Using UPET and PET-OMat-S, the Young's modulus of 14 crystals that contain scandium is calculated one candidate at a time until a value of 159.96 GPa within 10.00 GPa is found. Earlier calculations give the volume per atom of every candidate, as listed in the following table.

```
candidate           volume per atom (Å³)
ScCdSi (P-6m2)                    19.355
ScHfCo2 (P4/mmm)                  15.534
Sc4Ga3N7 (C2/m)                   10.861
CaScTlN2 (R3m)                    16.313
Sc4GaN5 (I4/m)                    11.257
ScRuBi2O6 (R3)                    13.420
Y2Sc2GaN5 (R3m)                   12.432
ScGaInN3 (C2/m)                   11.485
ScTaPd6 (P4/mmm)                  15.778
Y2ScAlN4 (R-3m)                   12.335
Ba4Y2ScAlSe10 (Cm)                30.502
Y6ScInN8 (C2/m)                   14.111
Rb2KScF6 (Fm-3m)                  19.328
YSc2InN4 (P1)                     12.739
```

The choice is guided by earlier results for crystals that contain scandium, in which a larger volume per atom mostly came with a lower Young's modulus.

A value of 259.01 GPa is calculated for the first candidate, Y6ScInN8.

With the result too high, Rb2KScF6 is calculated next, as its volume per atom of 19.328 Å³ is larger. The value obtained is 36.47 GPa.

The last two results, joined by a straight line, point to a volume per atom of about 16.433 Å³. The candidate CaScTlN2, with 16.313 Å³, lies closest and gives 134.92 GPa.

From a straight line through the two most recent points, a volume per atom of about 15.546 Å³ is expected to meet the target. Among those left, ScHfCo2 (15.534 Å³) is nearest, and its result is 155.88 GPa.

This result is close enough to 159.96 GPa, and the crystal is taken as the one sought. In total, four runs were made.